For Bi5SbTe9 (single layer), the question was which share of Te replaced by Se would bring the lattice parameter a to 4.3001 Å, within 0.0090 Å. Runs with PBEsol in the unnamed code were made to settle it. Runs could be carried out only at 0, 11.1, 66.7, 77.8 and 100 %, so the search was restricted to these settings.

We began at 0 % and obtained 4.3233 Å. With the first run at the end of the available range and its result too high, every remaining candidate lay on one side. We took 11.1 % next and obtained 4.3004 Å. The result was close enough to 4.3001 Å, within the tolerance, and the search stopped here.